## Finding the pressure that gives H5C9SClO (P-1) its target lattice parameter a

The question for H5C9SClO (P-1) is at which pressure its lattice parameter a reaches 3.868 Å, within 0.010 Å. We answer it with HSE06+D3 calculations in VASP 6.6.1. The settings available for runs are 0, 0.5, 1 and 2 GPa, and only those.

We start at 0 GPa and get 3.957 Å. So far the result is too high. We know that pressure usually shortens the lattice parameters, so that points to 1 GPa as the next setting. It gives 3.799 Å. A straight line through the last two runs reaches the target at about 0.56 GPa. The nearest available setting is 0.5 GPa, which gives 3.868 Å. That is inside the tolerance, so the search stops here after three runs.